Worked exercise: finding the biaxial strain in the (001) plane that gives Y3Si6N11 (P4bm) a chosen band gap

Problem: at which biaxial strain in the (001) plane does the band gap of Y3Si6N11 (P4bm) reach 4.42 eV, within 0.02 eV? We answer this with calculations using HSE06@PBE in GPAW. All crystal structures had been optimized with r2SCAN before the calculations. Runs are possible only at the settings -1.5, 0, +1.5 and +3 %.

Step 1: run at 0 %. The value is 4.46 eV. This is too high. One run alone does not tell us which way to go, so we try +3 %. It gives 4.23 eV. The results at 0 % and +3 % bracket the target. The next run is at +1.5 %, between the two. This gives 4.35 eV. The settings 0 % and +1.5 % are neighbours. The target 4.42 eV lies between their results. Neither result is within the tolerance, however. The closer of the two is 0 %, with 4.46 eV. A straight line between the two results reaches the target at about +0.5 %.